Among 11 crystals that contain nickel, we look for one whose transverse speed of sound lies within 0.050 km/s of 2.956 km/s. The calculations use MACE at the MACE-MPA-0 level, one candidate at a time.

Below, the candidates are listed together with their mean atomic mass, which is known beforehand.

```
candidate  structure  mean atomic mass (u)
CoNiIrSi6       I4mm                 53.15
Fe3CoNiPt       Amm2                 80.04
AlNiRh          P3m1                 62.86
NiRuBi2        P-3m1                144.43
LiGaNiCl6      P-31c                 38.67
InFeNiO4         R3m                 41.91
NiPd            P4mm                 82.56
Fe2Ni3Pt2     I4/mmm                 96.85
Ni3Au2Sb2         Cm                116.22
FeCoNi6       P4/mmm                 58.37
Ni2PdPt       P4/mmm                104.72
```

Earlier results for crystals that contain nickel show that those with a higher mean atomic mass mostly have a lower transverse speed of sound, and this guides the choice of the next candidate. We begin with Fe2Ni3Pt2, which gives 2.560 km/s. The last result is short of the target, so the search moves to Fe3CoNiPt, which has a lower mean atomic mass (80.04 u). It returns 2.561 km/s. Since the value is too low, CoNiIrSi6 is tried next because of its lower mean atomic mass of 53.15 u. Its result is 2.775 km/s. The result lies below the target. We therefore move to a lower mean atomic mass and try InFeNiO4 (41.91 u), which gives 2.979 km/s. That matches the target within the tolerance, and the search stops.